Determination of the biaxial strain in the (0001) plane at which ZnSe (P6_3mc) attains a prescribed density

The biaxial strain in the (0001) plane at which the density of ZnSe (P6_3mc) attains 5.26 g/cm³, to within 0.01 g/cm³, is to be determined. For this purpose, calculations are carried out with PBEsol using VASP 6.6.1. The settings open to calculation are restricted to 0, +1.2, +2.4 and +3.6 %.

At 0 %, the first run yields 5.35 g/cm³. Because the current result is too high and stretching a crystal usually lowers its density, the search proceeds to +2.4 %. The value found there is 5.18 g/cm³.

If the last two runs are joined by a straight line, the target is reached at about +1.3 %. The nearest setting that can be used is +1.2 %, where the value is 5.26 g/cm³. Since this falls within the tolerance, the search is complete, three runs having been made.